Screening crystals that contain gallium for a given formation energy

Among 14 crystals that contain gallium, the search looks for a formation energy of −0.1713 eV/atom, allowing 0.0200 eV/atom. Each candidate is calculated separately with PBE in Quantum ESPRESSO. Known beforehand for all candidates is the mean atomic mass, given here:

```
candidate,structure,mean atomic mass (u)
BaSrAl7Ga,Cm,48.35
Ga5AsP2N2,Cm,51.35
Al2GaIn3N6,P3m1,46.02
GaIn3As4,Pm,89.23
Ga2InSb3,P3m1,103.26
Al2Ga4Sb3P3,Cm,65.92
ScGaIn2O6,P-6m2,44.03
LaZn2GaAs,P4/nmm,82.86
GaAlN2,R-3m,31.18
GaInSb2,R3m,107.02
GaIn4As4P,I4mm,85.97
AlGaIn2As2N2,P2,63.03
Cr3Ga2W3,Pmm2,105.87
GaIn5SbAs4P,Pm,91.35
```

The choice of the next candidate follows a trend from earlier results for crystals that contain gallium: where the mean atomic mass is higher, the formation energy is mostly higher as well.

1. The search starts with Al2GaIn3N6, which gives −0.3910 eV/atom.
2. Below target, so the next candidate is Ga5AsP2N2, with a higher mean atomic mass of 51.35 u. It gives −0.2533 eV/atom.
3. The result falls short of the target. Next comes AlGaIn2As2N2, whose mean atomic mass is higher at 63.03 u. Result: −0.0912 eV/atom.

After three runs, the search stops without a result. The target was −0.1713 eV/atom. The results and the search rule place the mean atomic mass of the wanted crystal between 51.35 u and 63.03 u, and none of the remaining candidates has a mean atomic mass in this interval. The nearest value came from AlGaIn2As2N2, at −0.0912 eV/atom.